We sought the biaxial strain in the (0001) plane at which the density of MgI2 (R-3m) reaches 4.475 g/cm³, within 0.010 g/cm³, using PBE+D3(BJ) calculations in GPAW. Within this study, runs can be made at -1.5, 0, +1.5 and +3 % and at no other setting.

Our initial setting of 0 % gives 4.578 g/cm³. At this stage the result was too high. It is known that stretching a crystal usually lowers its density, so +3 % was chosen next, giving 4.391 g/cm³.

At +1.5 %, the setting closest to the linear estimate of +1.7 %, the result is 4.481 g/cm³. This lies within the tolerance, and the search for 4.475 g/cm³ ended after three runs.

All calculations from this search appear in the following table, in the order in which they were run.

| strain (%) | density (g/cm³) |
|---|---|
| 0 | 4.578 |
| 3 | 4.391 |
| 1.5 | 4.481 |